Which of 12 crystals that contain chlorine has a mean nearest-neighbour distance of 2.9818 Å, within 0.0400 Å? The mean nearest-neighbour distance is calculated with PBE in VASP 6.6.1, one candidate at a time.

For guidance, here is the known mean atomic mass of each candidate:

```
candidate,structure,mean atomic mass (u)
CsSn2Cl5,I4/mcm,68
KClO4,Pnma,23
Rb2PdCl4,P4/mmm,60
Pb2SbCl,P3m1,143
Na4NCl,P-6m2,24
In4P3Cl3,Cm,66
Cs2LaAgCl6,Fm-3m,73
Cs4PbCl6,R-3c,87
CoNiPCl,P3m1,46
In3ICl2,P-6m2,90
AlCl3,ReO3 type,33
Cs2SnI5Cl,I4mm,117
```

We rely on a trend seen in crystals that contain chlorine. There, the mean nearest-neighbour distance is mostly larger when the mean atomic mass is higher. The trend applies only to crystals that contain chlorine. The search begins with Cs2SnI5Cl. The result is 3.0991 Å. Since the result is too high, the next choice is In3ICl2, with a lower mean atomic mass of 90 u. The calculation gives 3.2798 Å. With In3ICl2, the value went the wrong way. The mean atomic mass alone does not decide the outcome. We go on. Since the result is too high, the next choice is In4P3Cl3, with a lower mean atomic mass of 66 u. The calculation gives 2.5026 Å. A straight line through the two latest results hits the target at a mean atomic mass of roughly 81 u. The best match left is Cs4PbCl6 with 87 u. Its value is 3.1647 Å. By a linear estimate, the target corresponds to a mean atomic mass of about 81 u. Among those left, Cs2LaAgCl6 (73 u) is closest. The calculation gives 2.9986 Å. The result matches the target within the tolerance. The search ends with this crystal after five runs.